The question here is which of 11 films that contain gallium has a work function of 4.31 eV, within 0.02 eV, with the work function calculated for one candidate at a time at the PBEsol level in VASP 6.6.1.

Previous calculations have established the mean nearest-neighbour distance for each candidate, and the table that follows gathers these results.

| candidate | crystal structure | film | mean nearest-neighbour distance (Å) |
|---|---|---|---|
| Ti3Al2Ga(100) | C2/m | 4.2 Å | 2.68 |
| TiGaSb(100) | Fdd2 | 6.6 Å | 2.67 |
| Ti3AlGaGe(100) | – | 8 Å, Ge at the surface | 2.75 |
| GaFe2N(100) | P2_1 | 8.1 Å | 1.92 |
| Ti2AlGa(110) | Pmmm | 9.2 Å | 2.74 |
| Al2GaN3(11-20) | P-3m1 | 4.4 Å | 1.99 |
| GaBSb2(11-20) | R3m | 6.0 Å | 2.24 |
| Zr2GaBi(010) | Amm2 | 7.8 Å | 2.81 |
| GaInSbN(11-20) | R3m | 9.7 Å | 2.15 |
| BaGaAg2(11-20) | R-3m | 9.1 Å | 2.83 |
| ScZrGa2(110) | Pmmm | 7.2 Å | 2.82 |

Since earlier results for films that contain gallium show that those with a larger mean nearest-neighbour distance mostly have a smaller work function, the mean nearest-neighbour distance of each candidate offered a guide to where its work function would lie.

The first candidate is GaBSb2(11-20), whose work function comes out as 4.07 eV.

Since the target is undershot, the next candidate is GaFe2N(100), whose mean nearest-neighbour distance is smaller at 1.92 Å, and it returns 4.35 eV.

A straight line through the last two results puts the target at a mean nearest-neighbour distance of about 1.97 Å. Of the remaining candidates, Al2GaN3(11-20) comes nearest with 1.99 Å, and it gives 4.50 eV.

The value for Al2GaN3(11-20) departs from the target rather than approaching it, a reminder that the mean nearest-neighbour distance is not the only factor involved. As the result exceeds the target, the search turns to a crystal with a larger mean nearest-neighbour distance, namely GaInSbN(11-20) (2.15 Å), and obtains 4.30 eV.

The crystal thus satisfies the requirement, and the search concluded after four runs.